### Search over the biaxial strain in the (001) plane for a specified minimum direct gap in ZnO2 (Pa-3)

At what biaxial strain in the (001) plane does the minimum direct gap of ZnO2 (Pa-3) reach 2.32 eV, to within 0.01 eV? This is answered with a series of AM05 calculations in SIESTA. The permitted settings are fixed at 0, +1, +2 and +3 %, and no other values can be requested.

At 0 %, the initial run yields 2.43 eV. The first run used a setting at the end of the available range, and its result was too high. Only settings on one side therefore remain, and the next to try is +1 %, which gives 2.38 eV.

A straight line through the last two runs reaches the target at about +2.2 %. The nearest available setting is +2 %, which gives 2.35 eV. Drawing a straight line through the two most recent points suggests about +3.0 %. The closest setting that can be used is +3 %, yielding 2.32 eV. With this value inside the tolerance, the workflow finishes.